How the band gap of Si2N2O (Cmc2_1) depends on thickness of a film with (110) faces: status of the search

I am looking for the thickness of a film with (110) faces at which the band gap of Si2N2O (Cmc2_1) comes to 3.959 eV (within 0.001 eV), using PBE in CP2K. The crystal structures used here had already been relaxed with PBEsol before I ran these calculations. Runs are possible only at 4.7, 9.4, 14.1 and 18.8 Å, so the answer has to come from these settings.

My first calculation was at 14.1 Å. The result is 3.957 eV. The result lies below the target. To find out which way to go, I added a run at 9.4 Å, with a result of 3.937 eV. The last step went the wrong way, so I went to 18.8 Å on the other side. It gives 3.959 eV. This meets the target within the tolerance, so I concluded the search after three runs.